13 crystals of space group F-43m that contain oxygen are candidates. Goal: formation energy -3.056 eV/atom within 0.050 eV/atom. The formation energy of each is computed in turn with LDA in VASP.

The mean nearest-neighbour distance of each candidate is known from earlier calculations:

| candidate | mean nearest-neighbour distance (Å) |
|---|---|
| Zn4SO7 | 1.7568 |
| MgV4CdO8 | 1.9511 |
| V4CdHgO8 | 2.0152 |
| BaSrZrTiO6 | 2.1391 |
| V4BeCdO8 | 1.8688 |
| NaCaHfNbO6 | 2.1315 |
| KCaHfNbO6 | 2.1409 |
| CsCaHfNbO6 | 2.1696 |
| MgZnAl4O8 | 1.9068 |
| BaNaZrBiO6 | 2.2294 |
| RbCaHfNbO6 | 2.1507 |
| BaNaZrNbO6 | 2.1630 |
| BaNaZrTaO6 | 2.1664 |

Among crystals of space group F-43m that contain oxygen, a larger mean nearest-neighbour distance mostly goes with a lower formation energy, according to earlier results. The search uses this.

KCaHfNbO6 is calculated first: -3.311 eV/atom.

That is too low. Next comes a crystal with a smaller mean nearest-neighbour distance: NaCaHfNbO6, at 2.1315 Å. It gives -3.259 eV/atom.

Below target. V4CdHgO8, whose mean nearest-neighbour distance is smaller at 2.0152 Å, gives -2.052 eV/atom.

Outcome: no match. Expected mean nearest-neighbour distance: 2.0152 Å to 2.1315 Å, based on results to date and the rule guiding the search. Untried candidates in this interval: none. Closest: NaCaHfNbO6, at -3.259 eV/atom. Total: three runs.